Using rSCAN in VASP 6.6.1, we calculate the mean nearest-neighbour distance of 10 crystals of two elements, one at a time, until we find one at 2.1588 Å within 0.0500 Å.

We already know the mean atomic mass of all candidates, as the following table shows.

| candidate | structure | mean atomic mass (u) |
|---|---|---|
| WN | NiAs type | 98.9 |
| PtRu3 | Cu3Au type | 124.6 |
| Si3N4 | I-43d | 20.0 |
| NbB2 | P6/mmm | 38.2 |
| Mg2C3 | Pnnm | 16.9 |
| WGe | WC type | 128.2 |
| AlO | I4/mmm | 21.5 |
| Ag3Sn | Pmmn | 110.6 |
| CdTe | rock salt | 120.0 |
| ReB3 | R-3m | 54.7 |

When choosing among crystals of two elements, it helps that a higher mean atomic mass has mostly gone with a larger mean nearest-neighbour distance in earlier results for such crystals. We let this guide the search. The first candidate is CdTe, and its mean nearest-neighbour distance comes out at 3.0462 Å. We are too high, which points to a crystal with a lower mean atomic mass. With 38.2 u, NbB2 fits, and it gives 2.0062 Å. A linear estimate from the last two results suggests a mean atomic mass of roughly 50.2 u. ReB3, with 54.7 u, is the nearest candidate left, and its result is 1.8311 Å. The result for ReB3 moved away from the target, against the rule of thumb, so mean atomic mass is not all that matters. The search goes on. We are too low, which points to a crystal with a higher mean atomic mass. With 98.9 u, WN fits, and it gives 2.1790 Å. With that, this crystal meets the target of 2.1588 Å, and no further candidates need checking.